### Tuning the mean nearest-neighbour distance of Na2TaNbO6 (P4/m) by biaxial strain in the (001) plane

The aim was to find the biaxial strain in the (001) plane at which the mean nearest-neighbour distance of Na2TaNbO6 (P4/m) reached 2.1445 Å, within 0.0020 Å. This was done with PBE calculations in VASP. Runs could be performed only at 0, +1, +2 and +3 %.

The search began at +1 %, which gave 2.1139 Å. At this stage the result was too low. It is known that stretching a crystal usually moves its atoms apart, so the search moved to +3 %. There the value was 2.1433 Å. The result lay within the tolerance of the target, so the search for 2.1445 Å was complete after two runs.